# Adjusting strain along [001] under uniaxial stress to reach a target volume per atom for Zr2Hf3TiN6 (C2/m)

At which strain along [001] under uniaxial stress does the volume per atom of Zr2Hf3TiN6 (C2/m) come to 11.34 Å³ within 0.01 Å³? This was determined from a series of PET-OMAD-S calculations performed with UPET 0.3.1. Runs are available at 0, +1.2, +2.4 and +3.6 % and at no other settings.

A calculation at 0 % gives a value of 11.23 Å³. The value obtained so far is too low. Since stretching a crystal usually gives it more volume, the next run was made at +1.2 %, which gives 11.29 Å³. From the last two runs, a linear estimate puts the target at approximately +2.2 %. At +2.4 %, the closest available setting, the value is 11.35 Å³. With the target of 11.34 Å³ now matched within the tolerance, the search ends after three runs.

All runs described above are summarised below, in the order in which they were performed.

```
strain (%)	volume per atom (Å³)
0	11.23
1.2	11.29
2.4	11.35
```